Tuning the density of CoCu2Ag (P4/mmm) by pressure

For CoCu2Ag (P4/mmm), the pressure is sought at which the density comes to 9.28 g/cm³, with a tolerance of 0.02 g/cm³. Each run uses PET-OMat-S as implemented in UPET. The available runs are restricted to the settings 0, 2.5, 5 and 7.5 GPa.

A first calculation at 2.5 GPa gives 9.46 g/cm³. As the current value is too high and pressure raises the density, the search moves to 0 GPa. The result there is 9.29 g/cm³. The result agrees with the target of 9.28 g/cm³ within the tolerance, so no further run is needed.